Among 10 hydrogen interstitials in crystals that contain carbon, which one has a defect formation energy of 0.6 eV, to within 0.1 eV? Candidates are calculated one after the other with PBE in the unnamed plane-wave code. The following table gives the maximum shift of a host atom of each candidate, taken from previous calculations.

\begin{tabular}{lrrr}
\hline
candidate & crystal structure & defect & max. shift of a host atom (Å) \\
\hline
Si5GeC4 & Imm2 & H interstitial, cell of 31 atoms & 0.119 \\
GeC & wurtzite & H interstitial, cell of 49 atoms & 0.449 \\
Nb2CN & Pmm2 & H interstitial, cell of 33 atoms & 0.049 \\
HfTa3C4 & R-3m & H interstitial, +3\% biaxial strain in the (111) plane, cell of 33 atoms & 0.185 \\
NbMo2CN2 & P3m1 & H interstitial, cell of 25 atoms & 0.040 \\
GeC7 & P-43m & H interstitial, cell of 65 atoms & 0.466 \\
Si4SnC5 & P3m1 & H interstitial, cell of 41 atoms & 0.272 \\
TaMoC2 & P-6m2 & H interstitial, cell of 37 atoms & 0.057 \\
Hf8C5 & R-3m & H interstitial, cell of 27 atoms & 0.020 \\
WMoC & I-4m2 & H interstitial, cell of 31 atoms & 0.044 \\
\hline
\end{tabular}

Among hydrogen interstitials in crystals that contain carbon, a larger maximum shift of a host atom has mostly been found together with a higher defect formation energy in earlier results, and the search is directed accordingly.

The H interstitial in GeC is taken as the first candidate. The calculated defect formation energy is 2.9 eV. Since the result exceeds the target, the next candidate should have a smaller maximum shift of a host atom. The H interstitial in TaMoC2, at 0.057 Å, is selected and yields −0.1 eV. On a linear estimate from the last two results, the target corresponds to a maximum shift of a host atom of about 0.148 Å. The candidate nearest to this is the H interstitial in Si5GeC4, at 0.119 Å, and the calculation gives 0.6 eV. This crystal meets the criterion, and no further candidates need to be examined.